I wanted to know at which pressure the minimum direct gap of Cd3Te2S (Cm) would come to 0.273 eV, within 0.005 eV. This was worked out with optB88-vdW calculations in SIESTA 5.4.2. Because runs were possible at 0, 0.5, 1 and 2 GPa only, the search was restricted to this set of settings.

The search began at 0 GPa, with a result of 0.178 eV. With the first result too low at the outermost setting, only one direction was left to search. I then ran 1 GPa, and it gave 0.224 eV. The last two runs, joined by a straight line, pointed to about 2.07 GPa. Since the nearest available setting was 2 GPa, the run was made there. It gave 0.274 eV. With 0.274 eV at 2 GPa, the target was met after three runs.